**A target lattice parameter a among crystals of the NiAs type**

Among 14 crystals of the NiAs type, a crystal with a lattice parameter a of 4.084 Å within 0.050 Å is sought. The lattice parameter a is calculated for one candidate at a time, with PET-OMAD-S in UPET. Values of mean atomic mass, already known, are tabulated for the candidates below.

| candidate | mean atomic mass (u) |
|---|---|
| CrN | 33.0 |
| TiSe | 63.4 |
| GaP | 50.3 |
| ZnTe | 96.5 |
| TiS | 40.0 |
| TiTe | 87.7 |
| ZnSe | 72.2 |
| LuSe | 127.0 |
| SnSb | 120.2 |
| VN | 32.5 |
| RhB | 56.9 |
| TiO | 31.9 |
| NiAs | 66.8 |
| BeTe | 68.3 |

For crystals of the NiAs type, earlier results indicate that the lattice parameter a is mostly larger where the mean atomic mass is higher. Candidates are chosen accordingly.

The first candidate is VN, with a calculated lattice parameter a of 2.716 Å. With the result too low, SnSb is calculated next, as its mean atomic mass of 120.2 u is higher. The value obtained is 4.206 Å. A lower mean atomic mass is sought because the last value is too high. The candidate ZnTe (96.5 u) is taken and gives 4.066 Å. This is the crystal that was looked for. The search is concluded after three runs.